For SiC (wurtzite), we look for the biaxial strain in the (10-10) plane that gives a band gap of 3.11 eV, to within 0.02 eV. Each run is an HSE06@PBE calculation in GPAW. The atomic positions and cell shapes come from an earlier relaxation with PBEsol. The choice is restricted to 0, +1.5, +3 and +4.5 %, since these are the only settings at which a run can be made.

Our first calculation is made at 0 %. It gives 3.21 eV. Starting at an end of the range gave a value that was too high. That leaves a single direction to search in, and the next choice is +1.5 %. It yields 3.10 eV. That is close enough to the target of 3.11 eV, so we stop. An exact value of 3.11 eV would lie, by interpolation, at about +1.36 %.